**Screening crystals of three elements by minimum direct gap**

Among 11 crystals of three elements, the aim is to find one with a minimum direct gap of 1.74 eV, within 0.04 eV, by calculating the minimum direct gap with PBEsol in SIESTA for one candidate after another. The crystal structures had been relaxed with PBE+D3(BJ) before these calculations. For every candidate the mean atomic mass is already known, as listed below.

| candidate | structure | mean atomic mass (u) |
|---|---|---|
| In4SeS3 | P3m1 | 79 |
| Hf4SeS7 | P3m1 | 85 |
| Mo2Se3S | Pmn2_1 | 77 |
| ZnSnO2 | P4mm | 54 |
| MgSnO2 | P4mm | 44 |
| NbSe2Br2 | P-1 | 82 |
| MoSeS | P6_3mc | 69 |
| Ga4SeS3 | P3m1 | 57 |
| W2Se3S | P3m1 | 106 |
| LuTaCl8 | P2 | 64 |
| LaTaCl8 | P2 | 60 |

The choice is guided by earlier results for crystals of three elements: in these, a higher mean atomic mass mostly comes with a smaller minimum direct gap.

The first candidate is In4SeS3, and its minimum direct gap comes out as 0.60 eV.

Too low a result calls for a lower mean atomic mass, and MgSnO2, with 44 u, gives 1.77 eV.

The crystal thus meets the target within the tolerance, and the search ended.